Sought: which of 12 gallium vacancies has a defect formation energy of 6.962 eV, within 0.200 eV. The defect formation energy is calculated with PET-OMat-S in UPET 0.3.1, one candidate at a time. Known outward shift of the neighbours of the candidates, from previous calculations:

```
candidate   crystal structure                                                                    defect  mean outward shift of neighbours (Å)
GaIn3P4                 P-43m                                              Ga vacancy, cell of 31 atoms                                −0.216
GaIn2N3                  C2/m  Ga vacancy, +2.25% biaxial strain in the (10-10) plane, cell of 23 atoms                                 0.160
GaS                         –                                       Ga vacancy, sheet, cell of 35 atoms                                −0.303
AlGa5N6                    Cm                                Ga vacancy (site 4 of 5), cell of 35 atoms                                 0.190
Ga6Sb2As3P                 Cm                 Ga vacancy (next to 1 As, 2 P and 1 Sb), cell of 23 atoms                                −0.184
YScGaN3                  P3m1      Ga vacancy, −3% biaxial strain in the (0001) plane, cell of 23 atoms                                 0.110
Ga2AsN                   P3m1                                Ga vacancy (4-fold site), cell of 35 atoms                                 0.087
GaAl3N4                 P-43m                                              Ga vacancy, cell of 31 atoms                                 0.151
AlGa3AsP3                 R3m                                Ga vacancy (site 3 of 3), cell of 31 atoms                                −0.066
Ga3AlN4                    Cm                                Ga vacancy (site 2 of 3), cell of 31 atoms                                 0.181
Al3Ga2InN6               P3m1                                Ga vacancy (site 1 of 2), cell of 47 atoms                                 0.183
ScAlGaN3                 P3m1                                              Ga vacancy, cell of 23 atoms                                 0.095
```

Previous results for gallium vacancies indicate that a larger outward shift of the neighbours mostly comes with a higher defect formation energy. Candidates were chosen with this in mind. The Ga vacancy in GaIn3P4 is calculated first. Its defect formation energy comes out as 4.307 eV. Since the last value falls short of the target, a candidate with a larger outward shift of the neighbours is chosen. The Ga vacancy in AlGa3AsP3 (−0.066 Å) gives 4.066 eV. The rule of thumb fails for the Ga vacancy in AlGa3AsP3: its result lies further from the target. The outward shift of the neighbours therefore does not decide alone. More candidates follow. Since the last value falls short of the target, a candidate with a larger outward shift of the neighbours is chosen. The Ga vacancy in GaIn2N3 (0.160 Å) gives 4.407 eV. The value lies below the target. A larger outward shift of the neighbours is therefore sought, and the Ga vacancy in AlGa5N6, at 0.190 Å, gives 7.159 eV. The crystal sought has been found.